**A worked example: the lattice parameter c of Li2Ag4O3 (P-3m1) as a function of the pressure**

Suppose we need the lattice parameter c of Li2Ag4O3 (P-3m1) to be 13.194 Å, to within 0.020 Å. At which pressure does that happen? Calculations with PBEsol in SIESTA 5.4.2 can tell us. You cannot pick any value you like here. Runs are possible at 0, 2, 4, 6 and 8 GPa, and at no other settings.

The first calculation, at 4 GPa, gives 13.349 Å.

So far the value is too high. Since pressure usually shortens the lattice parameters, the next setting should lie on the side this points to, so we try 8 GPa. It gives 13.201 Å. Since this lies within the tolerance, no further runs are needed.